At which biaxial strain in the (0001) plane does the mean nearest-neighbour distance of TaVSiC (R3m) reach 2.235 Å, within 0.001 Å? We answer this with PBE calculations in GPAW. Calculations exist for -1.2, 0, +1.2 and +2.4 % and for no other settings.

We start at 0 %. The result is 2.230 Å.

Because stretching a crystal usually moves its atoms apart, a result that is too low calls for a move toward +2.4 %. That run gives 2.241 Å.

A straight line through the last two points gives about +1.1 %. The nearest available setting is +1.2 %. It yields 2.235 Å.

This is within the tolerance, so the search ends.

Here are all the runs, in the order they were carried out.

| strain (%) | mean nearest-neighbour distance (Å) |
|---|---|
| 0 | 2.230 |
| 2.4 | 2.241 |
| 1.2 | 2.235 |